The search covers 14 crystals of space group R3m for a density of 6.685 g/cm³ ± 0.300 g/cm³. Each candidate is calculated separately with PBEsol in the unnamed code.

Mean atomic mass is already known for each candidate:

```json
[
  {"candidate": "PbZrO3", "mean atomic mass (u)": 69.3},
  {"candidate": "NaTiO2", "mean atomic mass (u)": 25.7},
  {"candidate": "Nb2Co7Mo4", "mean atomic mass (u)": 75.5},
  {"candidate": "Al5SbAsP3", "mean atomic mass (u)": 42.5},
  {"candidate": "Ga5SbAsP3", "mean atomic mass (u)": 63.8},
  {"candidate": "MgZn4Se4S", "mean atomic mass (u)": 63.4},
  {"candidate": "HfNbCN", "mean atomic mass (u)": 74.4},
  {"candidate": "Al2Ga3P5", "mean atomic mass (u)": 41.8},
  {"candidate": "Ga4CdBi4S", "mean atomic mass (u)": 125.9},
  {"candidate": "Ge9Pb", "mean atomic mass (u)": 86.1},
  {"candidate": "GeSnC3", "mean atomic mass (u)": 45.5},
  {"candidate": "B5SbAsP3", "mean atomic mass (u)": 34.4},
  {"candidate": "VCoNiSi3", "mean atomic mass (u)": 42.1},
  {"candidate": "Al2SbAs", "mean atomic mass (u)": 62.7}
]
```

In earlier results for crystals of space group R3m, the mean atomic mass and the density mostly rise together. A candidate with a higher mean atomic mass is therefore expected to have a higher density.

The first candidate is Ge9Pb, with a density of 5.826 g/cm³. Ga4CdBi4S follows, chosen for its higher mean atomic mass of 125.9 u. Result: 6.891 g/cm³. This is close enough to 6.685 g/cm³. The crystal sought has been found after two runs.